The aim is to find the share of N replaced by C at which TaNbAl2N4O2 (P1) has a maximum gap near the Fermi level of 1.275 eV, within 0.030 eV. Method: PBEsol in CP2K. The structures used here are PBE relaxations. The available settings are 0, 6.25, 12.5 and 25 %, and no others can be run.

At 0 % the result is 2.781 eV.

Starting at the extreme setting left a value that is too high. Every remaining setting lies on one side. The next run uses 12.5 % and gives 1.288 eV.

That result is close enough to 1.275 eV. The search stops after two runs.